Which of these 9 crystals of space group Pmma has a maximum zone-centre phonon frequency without LO shift of 225 cm⁻¹? We accept anything within 10 cm⁻¹ and check candidates one by one with PBEsol calculations in Quantum ESPRESSO 7.5. Each candidate's bulk modulus is already known from earlier calculations, and the table collects them:

| candidate | bulk modulus (GPa) |
|---|---|
| IrW | 366.4 |
| VPt | 267.2 |
| ScInN2 | 157.6 |
| Nb3V | 182.9 |
| SiGe | 81.2 |
| PtW | 331.6 |
| PtMo | 307.3 |
| IrMo | 340.9 |
| SiSn | 59.9 |

Earlier results give a useful rule for crystals of space group Pmma: where the bulk modulus is higher, the maximum zone-centre phonon frequency without LO shift is mostly lower. We let this guide the choice. Starting with SiGe, the maximum zone-centre phonon frequency without LO shift is 481 cm⁻¹. The result exceeds the target, so a higher bulk modulus is needed. PtMo has 307.3 GPa and gives 228 cm⁻¹. That matches the target of 225 cm⁻¹, and we can stop after two runs.